At which biaxial strain in the (11-20) plane does the density of CuScO2 (R-3m) reach 4.457 g/cm³, within 0.010 g/cm³? This is determined by calculations with PBEsol in VASP. No settings other than 0, +1.5, +3 and +4.5 % were considered in the calculations.

The first run, at 0 %, gives 4.627 g/cm³. The next run used +3 %, which gave 4.459 g/cm³. This setting was chosen on the side indicated by physics, since stretching a crystal usually lowers its density and the preceding value was too high. This value lies within the tolerance, so the search was concluded after two runs.